# Searching crystals of space group R-3m for a chosen effective hole mass

Task: among 12 crystals of space group R-3m, find one whose effective hole mass is 0.235 mₑ, within 0.040 mₑ. The effective hole mass comes from r2SCAN+rVV10 calculations in the unnamed plane-wave code, done one at a time. Previous calculations provide the band gap for all candidates:

| candidate | band gap (eV) |
|---|---|
| As2Te2Se | 0.60 |
| MgSc2Se4 | 1.73 |
| CdPbI4 | 2.29 |
| MgGa2Se4 | 0.79 |
| GeBiSbTe4 | 0.58 |
| Cu3AgO2 | 0.93 |
| Cs2Pb2O3 | 1.48 |
| PbBi2Te4 | 0.83 |
| Cs2Ge2O3 | 1.37 |
| AgAu3O2 | 1.12 |
| Sc2SnTe4 | 0.47 |
| SnBiSbTe4 | 0.54 |

For crystals of space group R-3m, earlier results show that the effective hole mass is mostly larger where the band gap is larger. This helps in choosing which candidate to try. First comes MgSc2Se4, with an effective hole mass of 1.155 mₑ. Since the value is too high, SnBiSbTe4 is chosen next for its smaller band gap, 0.54 eV. It gives 0.150 mₑ. The last two results, on a straight line, point to a band gap of about 0.64 eV. Among those left, As2Te2Se is closest with 0.60 eV. Its result is 0.253 mₑ. The result meets the target value 0.235 mₑ. This crystal is the one sought, found after three runs.